For GaGe2SbTe5 (P3m1) I wanted the pressure at which the lattice parameter c reaches 16.2680 Å, within 0.0300 Å. I searched for it with rev-vdW-DF2 calculations in Quantum ESPRESSO. The available settings are 0, 1, 2, 3 and 4 GPa. No runs are possible between or beyond these values.

I began with a run at 4 GPa and got 16.1915 Å. The value so far is too low. Since pressure usually shortens the lattice parameters, I moved to 2 GPa, which gave 16.3896 Å. The last two runs put the target at about 3.2 GPa on a straight line. At 3 GPa, the nearest available setting, I got 16.2807 Å. Since this lies within the tolerance, no further runs were needed. The search took three runs in total.